At which biaxial strain in its plane the mean nearest-neighbour distance of ScSbTeSe2 (single layer) comes to 2.8253 Å, within 0.0008 Å, is settled here by calculations with PBEsol in CP2K 2026.2. Only the settings 0, +0.5, +1 and +2 % were available for the runs.

A first run is made at 0 % and gives 2.8093 Å.

It is known that stretching a crystal usually moves its atoms apart. With the present value too low, the next run therefore uses +0.5 %, which yields 2.8133 Å.

The last two runs, joined by a straight line, place the target at about +2.00 %. At +2 %, the nearest setting to that, the result is 2.8256 Å.

Here the tolerance is met, and the search stops after three runs in total.